**Finding the biaxial strain in the (001) plane that gives CaZrMn2Co2 (Imm2) a chosen density of states near the Fermi level**

The goal is to find the biaxial strain in the (001) plane that gives CaZrMn2Co2 (Imm2) a density of states near the Fermi level of 1.074 states/eV per atom, within 0.005 states/eV per atom. Calculations with LDA in SIESTA are used for this. Before these calculations, all structures were relaxed with PBEsol. We were limited to runs at -1, 0, +1 and +2 %.

At 0 %, the first run gives 1.118 states/eV per atom. This is too high. One result is not enough to tell which way to change the setting. I therefore tried +2 %, which gives 1.038 states/eV per atom. A linear estimate from the last two runs puts the target near +1.1 %. The closest setting I can use is +1 %. The result there is 1.073 states/eV per atom. The target of 1.074 states/eV per atom is met within the tolerance. The search took three runs.

The following table gives each run in the order of calculation.

| strain (%) | DOS within 0.2 eV of the Fermi level (states/eV per atom) |
|---|---|
| 0 | 1.118 |
| 2 | 1.038 |
| 1 | 1.073 |